Here the task is to find the biaxial strain in the (0001) plane that brings the mean nearest-neighbour distance of Si3Ge5 (P3m1) to 2.4479 Å, with a tolerance of 0.0020 Å. The runs are done with PET-OMat-S in UPET 0.3.1. I can only run the calculation at -1.2, 0, +1.2 and +2.4 %, so I will restrict the search to these settings.

At 0 % I obtain 2.4265 Å. Since the value is too low and stretching a crystal usually moves its atoms apart, I shift to +1.2 %. The result there is 2.4380 Å.

A straight line through the last two runs reaches the target at about +2.2 %. The nearest setting available is +2.4 %, which gives 2.4470 Å. The result lies within the tolerance of the target, so I am done after three runs.